For GaAlN2 (Pmn2_1), we vary the pressure until the minimum direct gap matches 2.86 eV to within 0.01 eV, calculated with PBE in GPAW 26.7.0. The accessible settings are restricted to 0, 2, 4 and 6 GPa.

A first calculation at 0 GPa returns 2.65 eV. The opening run at the edge of the range produced a value that is too low. With one side excluded, the search continues at 2 GPa, which yields 2.72 eV.

Linear estimation from the two latest runs gives about 6.0 GPa. The nearest available setting is 6 GPa, which returns 2.86 eV. The search ends at 6 GPa, where the result of 2.86 eV matches 2.86 eV within tolerance, after three runs.